In this example, the biaxial strain in the (0001) plane is sought at which the density of Si4Ge7Sn3 (R3m) reaches 4.72 g/cm³, within 0.01 g/cm³. The question is answered by calculations with PBE in VASP. For this question, the settings at which runs can be carried out are -1.6, -0.8, 0, +0.8 and +1.6 %, and no others.

First, the calculation is run at 0 %, giving 4.59 g/cm³. A value that is too low has been obtained. As stretching a crystal usually lowers its density, the next run is made at -0.8 %. This run yields 4.65 g/cm³. From the last two runs, a straight line gives about -1.73 % for the target. The closest available setting, -1.6 %, is chosen, and 4.72 g/cm³ is found. The target is therefore met within the tolerance, and the search ends here after three runs.